Screening films with (110) faces by ionisation energy

The question now is which of 9 films with (110) faces has an ionisation energy of 5.20 eV, to within 0.10 eV. I calculate the ionisation energy with PBE in CP2K 2026.2, one candidate at a time.

From earlier calculations I already know the band gap of each candidate:

| candidate | crystal structure | film | band gap (eV) |
|---|---|---|---|
| RbKCl2(110) | P4/mmm | 9.8 Å | 4.8 |
| GaCuSe2(110) | I-42d | 8.0 Å | 0.9 |
| Mg2ZnCdO4(110) | P4mm | 11.1 Å | 0.9 |
| SiO2(110) | rutile | 9.0 Å | 3.4 |
| TiO2(110) | P4_2/mnm | 13.0 Å | 2.0 |
| LiCuCl2(110) | – | 7 Å, Cu at the surface | 1.2 |
| In2Ge2O7(110) | C2/m | 15.9 Å | 1.4 |
| Mg2As2O7(110) | C2/m | 10.3 Å | 3.0 |
| GaCuS2(110) | I-42d | 7.6 Å | 1.2 |

Within films with (110) faces, earlier results point to a trend: the band gap and the ionisation energy mostly increase together. I choose the next candidate with this in mind.

My first choice is In2Ge2O7(110), with a result of 7.41 eV. Too high, then. I move to GaCuSe2(110), whose band gap is smaller at 0.9 eV, and get 5.15 eV. The result lies within the tolerance of the target, which makes this the crystal I wanted.